At which biaxial strain in the (001) plane does the electronic permittivity of Mg3ZnO4 (Cmmm) reach 3.696, to within 0.007? Calculations with PBE in the unnamed code answer the question. The available runs cover -1.2, 0, +1.2 and +2.4 % and nothing in between.

We start at 0 % and obtain 3.682.

The value is below the target. One point gives no direction, so we try +2.4 % next and get 3.759.

Since the target falls between the values at 0 % and +2.4 %, we try +1.2 %, which sits between them, and get 3.718.

The search ends without a match. The target, 3.696, falls between the results for 0 % and +1.2 %, two adjacent settings, yet both miss it by more than the tolerance. The nearest result is 3.682, from 0 %. Drawing a straight line between the two results puts the target at roughly +0.5 %.